Pressure and the density of AlB5As6 (Amm2)

We seek the pressure at which AlB5As6 (Amm2) has a density of 4.04 g/cm³, within 0.01 g/cm³. The answer comes from PBE+D3(BJ) calculations in GPAW. The available settings are 0, 0.5, 1 and 2 GPa. No others can be used.

At 0 GPa, the first run yields 3.97 g/cm³. The current result is too low. Because pressure raises the density, the search turned to 0.5 GPa, which gave 4.04 g/cm³. The result lies within the tolerance. No further runs are needed.